For TiNbN2 (C2/m), the strain along [010] under uniaxial stress is adjusted until the calculated density lies within 0.004 g/cm³ of 6.886 g/cm³. All runs use rSCAN in VASP. Runs can be performed at -1.5, -0.75, 0, +0.75 and +1.5 %, and at no other setting.

The first run, at 0 %, gives 6.843 g/cm³. The setting -0.75 % is chosen next, since the value so far is too low and stretching a crystal usually lowers its density. The calculation at -0.75 % gives 6.864 g/cm³.

From the last two runs a linear estimate gives about -1.54 %, so the next run is at -1.5 %, the nearest setting to it. It returns 6.885 g/cm³. The result lies within the tolerance, so the search ends here.